Runs with revTPSS in VASP search for the biaxial strain in the (100) plane that brings the band gap of AlIn3Sb4 (Pmm2) to 0.417 eV, within 0.002 eV. Geometries were taken from PBEsol relaxations done before these calculations. The available settings are -1.5, -0.75, 0 and +0.75 %, and nothing in between can be run.

At 0 %, the first result is 0.376 eV.

Below target. A second run at +0.75 % is needed to see the direction, and it gives 0.255 eV.

The step made things worse. So the next run goes the opposite way, to −0.75 %, and returns 0.414 eV.

The last step went the right way but not far enough. Next comes −1.5 %, further on. It gives 0.418 eV.

This lies within the tolerance. Done in four runs.